The task is to identify which of 11 crystals of space group Fddd has an effective hole mass within 0.100 mₑ of 0.744 mₑ, calculating the effective hole mass with PBE in VASP for one candidate at a time. The table below lists the band gap of every candidate, taken from earlier calculations.

| candidate | band gap (eV) |
|---|---|
| Cs2MnSnTe4 | 0.58 |
| Na2PtO3 | 1.45 |
| MgMn2O4 | 1.06 |
| Rb2Pd3Se4 | 0.91 |
| K2VAgS4 | 1.31 |
| SrMn2O4 | 1.75 |
| Rb2Pd3Te4 | 0.51 |
| K2Na2GeSe4 | 1.45 |
| K2Pd3Te4 | 0.35 |
| LiAuO | 0.72 |
| Rb2Pd3S4 | 1.25 |

Earlier results show a trend for crystals of space group Fddd. Those whose band gap is larger mostly have a larger effective hole mass, and this guides the selection.

For Na2PtO3, the first candidate, the effective hole mass comes out at 1.939 mₑ. That is too high, so a crystal with a smaller band gap comes next: MgMn2O4, with a band gap of 1.06 eV. It gives 3.522 mₑ. For MgMn2O4, the rule of thumb fails: the result moved away from the target. The band gap alone does not settle the matter, so the search goes on. Since the value is above the target, the next candidate has a smaller band gap: K2Pd3Te4 at 0.35 eV, giving 0.687 mₑ. This crystal fits the requirement within the tolerance, which completes the search after three runs.